I wanted to know at which uniaxial strain along x the shortest interatomic distance of PtS (P4_2/mmc) reaches 2.309 Å, within 0.001 Å. I answered this with calculations using PBEsol in the unnamed code. The answer has to come from runs at 0, +1.2, +1.8, +2.4 and +3 %, as I cannot run at any other setting.

I started at 0 %, which gives 2.306 Å. The current value is too low. From physics, stretching a crystal usually moves its atoms apart. The next setting is therefore +1.2 %, and there the value is 2.311 Å. I stopped without a setting that matches. The target, 2.309 Å, falls between the results at 0 % and +1.2 %, which are adjacent, and neither is close enough. The nearest result belongs to +1.2 % and is 2.311 Å. Joining the two results by a straight line, I estimate that 2.309 Å would be reached at about +0.72 %.